There are 13 crystals of space group R3 to choose from, and the one wanted has a minimum direct gap of 0.4 eV, to within 0.1 eV. Its minimum direct gap is found by calculations with r2SCAN in VASP 6.6.1, done for one candidate after another. A separate method, PBEsol, was used to relax the crystal structures before these calculations were made. The table below lists the known mean atomic mass for each of the candidates.

\begin{tabular}{lr}
\hline
candidate & mean atomic mass (u) \\
\hline
LiTi2InO6 & 31.3 \\
Li2TaVS6 & 43.8 \\
Ga2InBiO6 & 55.9 \\
AlGaIn2Se6 & 80.0 \\
ZnSnBi2O6 & 69.8 \\
SrHfC3N6 & 35.1 \\
ZnCdGe2O6 & 41.9 \\
Hf3Ge3N8 & 61.8 \\
Na2TaNbO6 & 41.6 \\
ZnGeBi2O6 & 65.2 \\
ZnPbBi2O6 & 78.7 \\
TiWH2O6 & 33.0 \\
Sc3GaO6 & 30.1 \\
\hline
\end{tabular}

Among crystals of space group R3, the minimum direct gap has mostly been found to decrease as the mean atomic mass becomes higher in earlier results, so this helped decide which candidate to try next.

For the first candidate, Na2TaNbO6, the calculated minimum direct gap is 3.1 eV. Since the result is above the target, a crystal with a higher mean atomic mass is chosen next. This is ZnPbBi2O6, whose mean atomic mass is 78.7 u, and it gives 2.2 eV. The value is too high. The next choice is therefore AlGaIn2Se6, which has a higher mean atomic mass of 80.0 u, and its result is 0.4 eV. This result is close enough to the target of 0.4 eV, so the search ends with this crystal after three runs.